### Finding the strain along [001] under uniaxial stress that gives TiGa (P4/mmm) the wanted maximum zone-centre phonon frequency without LO shift

The question for this entry: at which strain along [001] under uniaxial stress does the maximum zone-centre phonon frequency without LO shift of TiGa (P4/mmm) reach 271.11 cm⁻¹, within 1.00 cm⁻¹? We answer it with PBEsol calculations in VASP. Runs are possible only at -2.4, -1.2, 0, +1.2 and +2.4 %.

The first run, at −2.4 %, gives 280.62 cm⁻¹.
With the first run at an end of the range and its value too high, there is just one side left to search. Next in line is 0 %, giving 271.78 cm⁻¹.
This is within the tolerance, and the search is complete after two runs.